**Finding the biaxial strain in the (0001) plane that gives SiC (P3m1) the volume per atom we want**

We want to find the biaxial strain in the (0001) plane at which SiC (P3m1) has a volume per atom of 10.07 Å³, give or take 0.04 Å³. To get there, we run PBEsol in GPAW. The runs are limited to -3.6, -2.4, -1.2 and 0 %, with nothing in between.

At 0 %, the result is 10.39 Å³. So far the result is too high. The physics helps here: stretching a crystal usually gives it more volume. Following that, we pick -2.4 %, which comes out at 9.95 Å³.

If you draw a straight line through the last two points, it reaches the target near -1.7 %. So we go to -1.2 %, the closest available, and get 10.17 Å³. At this point there's nothing left to try: -2.4 % and -1.2 % are neighbours, 10.07 Å³ lies between their results, and both are outside the tolerance. The nearer one is -1.2 %, giving 10.17 Å³. A linear estimate places the target at about -1.7 %.